The question is which of these 10 films that contain magnesium has a band gap of 2.20 eV, within 0.09 eV. The band gap is calculated with LDA in VASP, one candidate at a time.

Earlier calculations already provide the mean nearest-neighbour distance of all candidates:

```
candidate       crystal structure                     film  mean nearest-neighbour distance (Å)
MgSn(100)                       –  11 Å, Mg at the surface                                 2.90
MgTi2O5(001)                 Cmcm                    9.9 Å                                 1.83
MgZn2TeS2(010)                  –  12 Å, Te at the surface                                 2.34
MgB2(11-20)                P6/mmm                    6.1 Å                                 1.88
MgZnO2(010)                    Cm                    6.5 Å                                 1.89
Mg3ZnO4(11-20)               P3m1                    6.4 Å                                 1.90
LiLuMg6(111)                    –  10 Å, Li at the surface                                 3.05
LiMg2Sn(010)                   Cm                    6.5 Å                                 2.91
MgTe(10-10)             NiAs type                   14.7 Å                                 2.89
Mg2SeO(001)                     –   8 Å, Se at the surface                                 2.35
```

In earlier results for films that contain magnesium, the mean nearest-neighbour distance and the band gap mostly move in opposite directions. A larger mean nearest-neighbour distance therefore points to a smaller band gap, and that guides the choice. The first candidate is LiMg2Sn(010), with a band gap of 0.00 eV. Too low. The next candidate is MgTi2O5(001), whose mean nearest-neighbour distance is smaller at 1.83 Å, and it gives 2.24 eV. The value is acceptably close to 2.20 eV, which makes this crystal the answer.